We determine the pressure at which GaAlP2 (P3m1) attains a lattice parameter c of 6.3745 Å to within 0.0020 Å, using PW91 in GPAW 26.7.0. Calculations are available only at 0, 0.5, 1, 1.5 and 2 GPa.

Starting from 0 GPa, the calculation gives 6.4067 Å. The value obtained so far is too high. It is known that pressure usually shortens the lattice parameters, so the search moves to 0.5 GPa and obtains 6.3941 Å. The last two results, joined by a straight line, meet the target at roughly 1.28 GPa. At 1.5 GPa, the nearest setting, the calculation yields 6.3701 Å. The target lies between the results at 0.5 GPa and 1.5 GPa, so 1 GPa is next. It gives 6.3820 Å. The target of 6.3745 Å is bracketed by the neighbouring settings 1 GPa and 1.5 GPa, and no setting lies in between. Of the two, 1.5 GPa comes closer with 6.3701 Å, still outside the tolerance. Linear interpolation suggests about 1.32 GPa.